Searching crystals of space group I4_1/amd that contain oxygen for a target electronic permittivity

Here we go through 8 crystals of space group I4_1/amd that contain oxygen, calculating the electronic permittivity of one at a time with PBEsol in the unnamed plane-wave code, until one reaches 4.42 within 0.09.

The minimum direct gap of each candidate is known from previous calculations and is given in the table.

| candidate | minimum direct gap (eV) |
|---|---|
| SnSiO4 | 2.3 |
| TiO2 | 2.4 |
| NbBO4 | 2.8 |
| ThSiO4 | 5.1 |
| PaYO4 | 3.1 |
| SrAg2O2 | 1.5 |
| SrCu2O2 | 1.7 |
| CeO2 | 1.8 |

Earlier results for crystals of space group I4_1/amd that contain oxygen show that those with a larger minimum direct gap mostly have a lower electronic permittivity. This guides the choice of candidates. The first candidate is SrCu2O2, and its electronic permittivity comes out as 6.27. We need a lower value, so we choose NbBO4 with its larger minimum direct gap of 2.8 eV. It gives 5.93. Too high, so we pick a larger minimum direct gap. For ThSiO4, with 5.1 eV, we get 3.78. This is too low, so we go to a crystal with a smaller minimum direct gap: PaYO4, whose minimum direct gap is 3.1 eV. It gives 5.48. To sum up the search: to reach 4.42, the wanted crystal would need a minimum direct gap somewhere between 3.1 eV and 5.1 eV. This follows from the rule we used and from the results we already have. Among the candidates not yet tried, none has a minimum direct gap in that range, so we end the search here. The best we reached was 3.78, for ThSiO4.